The goal here is to find, among 11 crystals that contain zinc, one with a maximum zone-centre phonon frequency without LO shift of 292.4 cm⁻¹, within 6.0 cm⁻¹. Candidates were calculated one after another with PET-OMat-S in UPET. Below, each candidate is listed with its mean nearest-neighbour distance as found in earlier calculations.

| candidate | mean nearest-neighbour distance (Å) |
|---|---|
| ZnCuIN (R3m) | 2.31 |
| ZnGaInTe4 (I-4) | 2.71 |
| Mg2Zn2TeS3 (P3m1) | 2.45 |
| Zn3Ag3Ge2 (Pmm2) | 2.80 |
| LaVZn2 (P4/mmm) | 2.81 |
| Zn2AlAgTe4 (I-42m) | 2.68 |
| Zn3Cd3P4 (P-42m) | 2.56 |
| ZnGa2As2 (Cmmm) | 2.68 |
| Mg14ZnIn (Amm2) | 3.12 |
| Zn2HgTe2Se (P3m1) | 2.63 |
| LuMgZn3In3 (P-4m2) | 3.00 |

Among crystals that contain zinc, a larger mean nearest-neighbour distance has mostly gone with a lower maximum zone-centre phonon frequency without LO shift in earlier results, and the search uses this. Starting with Zn3Ag3Ge2, the calculated maximum zone-centre phonon frequency without LO shift is 165.7 cm⁻¹. Below the target, so the search turns to a smaller mean nearest-neighbour distance. For Mg2Zn2TeS3, with a mean nearest-neighbour distance of 2.45 Å, the result is 370.4 cm⁻¹. A straight line through the last two results puts the target at a mean nearest-neighbour distance of about 2.58 Å. Of the crystals left, Zn3Cd3P4 comes nearest (2.56 Å), and it gives 290.9 cm⁻¹. The search is finished: this is the crystal that was sought, found after three runs.